We need the pressure that brings the band gap of ZnTe (wurtzite) to 2.383 eV, within 0.020 eV. Runs are made with HSE06@PBE in GPAW 26.7.0. Structures were not relaxed in these runs. They had been relaxed earlier with PBEsol. Results can be obtained only for 0, 1.5, 3 and 6 GPa.

Run 1 at 6 GPa gives 2.534 eV. Run one was made at an extreme setting and came out too high. That leaves settings on one side only. 3 GPa is next, with a result of 2.462 eV.

A straight line through the last two runs reaches the target at about -0.3 GPa. The nearest available setting is 0 GPa. It gives 2.226 eV. A linear estimate puts the target near 2.0 GPa. The run at 1.5 GPa, the nearest available, gives 2.384 eV. The target was 2.383 eV. This result is within the tolerance, so the search stops.

For reference, each run is listed below in sequence.

| pressure (GPa) | band gap (eV) |
|---|---|
| 6 | 2.534 |
| 3 | 2.462 |
| 0 | 2.226 |
| 1.5 | 2.384 |